I searched for the biaxial strain in the plane normal to [001] at which the calculated volume per atom of HgSe (zinc blende) equals 27.73 Å³ within 0.03 Å³. All runs used LDA in the unnamed plane-wave code. I could run the calculations only at the following settings: -2.5, -1.5, -1, -0.5, 0, +1 and +3 %.

The starting point was 0 %, where the value came out as 27.86 Å³. It is known that stretching a crystal usually gives it more volume. Because the current value was too high, this pointed to −1 % as the next setting, and the run there gave 27.73 Å³. Since this value lies within the tolerance, no further runs were needed, and the search took two runs in total.